The question is which of 12 crystals of space group P-6m2 has a density of states near the Fermi level of 0.42 states/eV per atom, within 0.03 states/eV per atom. The density of states near the Fermi level is calculated with PBE in CP2K, for one candidate at a time. For each candidate, the mean nearest-neighbour distance is already known from earlier calculations. The following table gives these values.

\begin{tabular}{lr}
\hline
candidate & mean nearest-neighbour distance (Å) \\
\hline
KGeAsCl2 & 2.6966 \\
ZnCdSi & 2.6278 \\
TaW2N3 & 2.2020 \\
PtRu5 & 2.6450 \\
Cd3Sn3B2C2 & 2.3567 \\
Ti4ZnPbC2 & 2.3469 \\
Cd3Si3B2C2 & 2.1645 \\
Nb2SeS & 2.5602 \\
Pd2TeSe & 2.7582 \\
Cd3Ge3B2C2 & 2.2312 \\
TaWMo2C4 & 2.0956 \\
AgAu2Sn & 2.7864 \\
\hline
\end{tabular}

The choice is guided by earlier results. For crystals of space group P-6m2, those with a larger mean nearest-neighbour distance mostly show a higher density of states near the Fermi level. Pd2TeSe is the first candidate. Its density of states near the Fermi level is 0.57 states/eV per atom. The result is too high. The next candidate is ZnCdSi, with a smaller mean nearest-neighbour distance of 2.6278 Å. It gives 0.41 states/eV per atom. So this crystal meets the target of 0.42 states/eV per atom. The search stops.